Searching over the pressure for a chosen minimum direct gap of Zr4HfO10 (Immm)

The question is at which pressure the minimum direct gap of Zr4HfO10 (Immm) reaches 4.12 eV, within 0.01 eV. I answered it with calculations using r2SCAN in VASP. Runs were only possible at 0, 3, 6 and 12 GPa, so the answer is limited to those points.

At 0 GPa, the first calculation comes out at 4.02 eV. With the first run at the end of the range already too low, the search could only move one way. Running 6 GPa gave 4.10 eV. That moved the right way but not far enough, so the next run is at 12 GPa, further on. It gives 4.16 eV. Neither 6 GPa nor 12 GPa gets within tolerance, although 4.12 eV lies between their results and no setting sits between them. Best of the two is 6 GPa with 4.10 eV. Linear interpolation suggests the target corresponds to about 8.0 GPa.

For reference, this table lists every run from the steps above, in order.

```
pressure (GPa)  minimum direct gap (eV)
0                                  4.02
6                                  4.10
12                                 4.16
```